The share of P replaced by As required for the maximum zone-centre vibration frequency of Al3In2P5 (Imm2) to reach 343.96 cm⁻¹, within a tolerance of 4.00 cm⁻¹, is located by a series of MACE-MPA-0 runs in MACE. Calculations were restricted to 40, 60, 80 and 100 %.

At 40 %, a value of 422.09 cm⁻¹ is obtained. The value from the first run at an extreme setting was found to be too high, which left settings on one side only. 80 % was taken next and gave 394.83 cm⁻¹. The direction is confirmed but the distance is too short, so the next run is placed at 100 %. It results in 344.39 cm⁻¹. With this value, the target of 343.96 cm⁻¹ is reached within the tolerance after three runs, and the search was stopped.